**Controlling the mean nearest-neighbour distance of NbVS4 (single layer) through the biaxial strain in its plane**

Calculations with LDA in Quantum ESPRESSO 7.5 were used to establish the biaxial strain in its plane at which NbVS4 (single layer) attained a mean nearest-neighbour distance of 2.3636 Å, with a tolerance of 0.0020 Å. The grid of settings comprised 0, +1, +2 and +4 % only.

A first calculation was made at 0 % and gave 2.3503 Å. The value obtained so far was too low. Since stretching a crystal usually moves its atoms apart, the next run used +1 %, which gave 2.3570 Å. A linear estimate from the last two runs placed the target near +2.0 %, so the next run was made at +2 %, the closest available setting. It gave 2.3643 Å. With this result inside the tolerance, the search ended.